At which share of Te replaced by Se does the lattice parameter a of Cd3HgTe3S (R3m) reach 9.031 Å, within 0.020 Å? Calculations with PET-OMat-S+D3(BJ) in UPET 0.3.1 answer this. Only the settings 0, 33.3, 66.7 and 100 % are available for runs.

The search starts at 66.7 % with a result of 8.743 Å.

The result lies below the target, and a single run gives no direction. The run at 0 % gives 9.031 Å.

The result lies within the tolerance of the target, and the search stops after two runs.